Identification of a crystal with a specified maximum zone-centre phonon frequency without LO shift among crystals that contain lead

Among 13 crystals that contain lead, a crystal with a maximum zone-centre phonon frequency without LO shift of 776 cm⁻¹ (tolerance 10 cm⁻¹) was sought. Each candidate was calculated in turn with SevenNet-l3i5+D3(BJ) in SevenNet 0.13.0. Values of mean nearest-neighbour distance for all candidates, taken from previous calculations, were as follows.

| candidate | structure | mean nearest-neighbour distance (Å) |
|---|---|---|
| ScTaPb2O6 | Amm2 | 2.06 |
| ScVPb2O6 | Amm2 | 1.98 |
| MgSc2PbO6 | Imm2 | 2.05 |
| NaHfNbPbO6 | F-43m | 2.18 |
| SrCaPb2O6 | P4/mmm | 2.30 |
| ZrHfPb2O6 | P4mm | 2.14 |
| NaLaPb2O6 | I-42m | 2.24 |
| Sr2SnPbF8 | P4mm | 2.31 |
| BaPbSO | R3m | 2.74 |
| Ba2SnPbF8 | P4mm | 2.37 |
| Ca2SnPbF8 | P4mm | 2.26 |
| ZrTiPb2O6 | Pmm2 | 2.05 |
| HfTiPb2O6 | Pmm2 | 2.06 |

Among crystals that contain lead, earlier data showed mean nearest-neighbour distance and maximum zone-centre phonon frequency without LO shift mostly moving in opposite directions: a larger mean nearest-neighbour distance usually meant a lower maximum zone-centre phonon frequency without LO shift. Candidates were picked accordingly.

Ba2SnPbF8 was calculated first. Its maximum zone-centre phonon frequency without LO shift came out at 433 cm⁻¹.

With the result too low, the search moved to a smaller mean nearest-neighbour distance: ScVPb2O6 (1.98 Å), which gave 778 cm⁻¹.

The requirement was met, and no further crystals were examined.